The question was at which biaxial strain in the (0001) plane the band gap of AlSb (wurtzite) reaches 1.394 eV, within 0.020 eV. It was answered by calculations with MS2 in VASP. The settings at which runs are possible are limited to 0, +0.75, +1.5 and +2.25 %.

A first run was made at 0 % and gave 1.430 eV. Since the first run already used an extreme setting and its value came out too high, the search could only continue in one direction. The next run was made at +1.5 %, which gave 1.229 eV.

With the target between the results at 0 % and +1.5 %, the run at +0.75 %, lying between these, was made next and gave 1.337 eV. The target of 1.394 eV could not be met within the tolerance. It falls between the results for 0 % and +0.75 %, two neighbouring settings, and of these 0 % is closer, with 1.430 eV. Interpolating linearly between the two results places the target at about +0.29 %.